Looking for a bulk modulus of 41 GPa within 2 GPa among 11 crystals that contain aluminium, calculating one candidate at a time with PBEsol in CP2K 2026.2.

From earlier calculations we already know the volume per atom for every candidate. Here they are:

| candidate | structure | volume per atom (Å³) |
|---|---|---|
| AlGaS3 | R-3 | 17.8 |
| AlIn2Sb3 | P-3m1 | 26.9 |
| Al2SbP | R3m | 25.1 |
| ScAlP2 | P4/mmm | 17.5 |
| Al2SbAs | P4/mmm | 21.4 |
| AlInSbP | P3m1 | 27.6 |
| AlAgTe2 | P3m1 | 26.8 |
| Li2AlInTe4 | I-4 | 31.5 |
| LaScAl4 | F-43m | 20.3 |
| AlGaAg2Te4 | I-4 | 30.8 |
| Al3GaSb2As2 | Fmm2 | 26.6 |

In earlier results for crystals that contain aluminium, those with a larger volume per atom mostly showed a lower bulk modulus. So we lean on the volume per atom when choosing.

Starting with Al3GaSb2As2: 58 GPa. Since the value exceeds the target, the next candidate is Li2AlInTe4, whose volume per atom is larger at 31.5 Å³. Its result is 27 GPa. Drawing a straight line through the two latest points suggests a volume per atom near 29.3 Å³. So next is AlGaAg2Te4 (30.8 Å³): 48 GPa. Wrapping up the search here. None of the candidates we haven't tried has a volume per atom between 30.8 Å³ and 31.5 Å³, which is where the results so far and the guiding rule say the wanted crystal should be. AlGaAg2Te4 came closest with 48 GPa.